On the strain along [010] under uniaxial stress required for a given mean nearest-neighbour distance of KSn2BiO6 (Amm2)

The question considered here is which strain along [010] under uniaxial stress gives KSn2BiO6 (Amm2) a mean nearest-neighbour distance of 2.1375 Å, to within 0.0007 Å. It is answered with SevenNet-0+D3(BJ) calculations carried out in SevenNet. The set of settings at which calculations were possible is limited to -2, -1, 0, +1 and +2 %.

A first run is made at 0 %, giving 2.1399 Å. At this stage the result is too high. It is known that stretching a crystal usually moves its atoms apart, and the search therefore moves to -1 %. This setting gives 2.1362 Å. No setting satisfies the requirement. The target, 2.1375 Å, falls between the results obtained with the neighbouring settings -1 % and 0 %, and neither is within the tolerance. Setting -1 % comes nearest, with 2.1362 Å. Interpolating linearly between the two gives approximately -0.6 %.